This study addressed the biaxial strain in the (001) plane required for a volume per atom of 23.668 Å³ in CaSi (Cmcm), within 0.040 Å³. The volume per atom was calculated with PBEsol using VASP. Only the settings -0.8, 0, +0.8 and +1.6 % were available for the calculations.

A first calculation was performed at -0.8 % and yielded 22.796 Å³. Because stretching a crystal usually gives it more volume and the last result was too low, the search proceeded to +0.8 %. This run gave 23.361 Å³. Drawing a straight line through the last two points gave an estimate of about +1.67 %. The nearest available setting was +1.6 %, which gave 23.655 Å³. The result was accordingly accepted as matching the target of 23.668 Å³, and the search was stopped.